**Looking through crystals of space group R-3 for a set transverse speed of sound**

Among 10 crystals of space group R-3, we look for a transverse speed of sound of 3.032 km/s, within 0.050 km/s. Calculations with MACE-MPA-0 in MACE 0.3.16 handle one candidate at a time. The following table lists the known mean atomic mass of each candidate:

| candidate | mean atomic mass (u) |
|---|---|
| Hf8O13 | 77.9 |
| LaScB2Se6 | 67.9 |
| Ca2LaRuO6 | 41.6 |
| Ir3RuSe8 | 109.1 |
| TaNbAg2O6 | 58.6 |
| Na2TaAsO6 | 39.8 |
| GaInS3 | 56.1 |
| ZnPbCl6 | 60.7 |
| BaTiAl2O6 | 33.5 |
| MgHfO3 | 50.2 |

Earlier results for crystals of space group R-3 show a pattern. Those with a higher mean atomic mass mostly have a lower transverse speed of sound. That helps steer the search.

1. The search opens with MgHfO3. Its transverse speed of sound is 3.230 km/s.
2. That is too high, so the next candidate should have a higher mean atomic mass. The choice is TaNbAg2O6, whose mean atomic mass is 58.6 u. It gives 3.003 km/s.

This crystal matches 3.032 km/s closely enough. The search is over.